# Steering SrSe (rock salt) towards a target volume per atom through the share of Sr replaced by Ca

The question is simple: for which share of Sr replaced by Ca does the volume per atom of SrSe (rock salt) come to 29.07 Å³, within a margin of 0.20 Å³? Calculations with PBEsol in Quantum ESPRESSO supply the answer. The calculations can only be run at a fixed set of settings, however: 0, 25, 75 and 100 %.

The opening run is made at 25 % and returns 28.70 Å³. The result lies below the target. To learn which way to move, we need a second point, so the next run is at 0 %. It comes out at 29.73 Å³. Neither 0 % nor 25 % will do, although the target of 29.07 Å³ sits between their results. These are neighbouring settings, so nothing in between is available. The best that can be offered is 25 %, at 28.70 Å³, while a linear estimate places the ideal setting near 16 %.